### Tuning the minimum direct gap of SiGeO4 (P2_1/c) by strain along [001] under uniaxial stress

The aim is to find the strain along [001] under uniaxial stress that brings the minimum direct gap of SiGeO4 (P2_1/c) to 2.56 eV within 0.01 eV, using PBE calculations performed in GPAW 26.7.0. The available runs are restricted to the settings -1, 0, +1 and +2 %.

At +2 %, the first run yields 2.49 eV. Because the initial run was made at the extreme setting and its value was too low, the search could continue in one direction only. At +1 % the value is 2.52 eV. From the last two runs, a linear estimate puts the target at approximately −0.3 %. The next run is therefore at 0 %, the nearest setting available, and gives 2.56 eV. This lies within the tolerance, and the search is complete after three runs.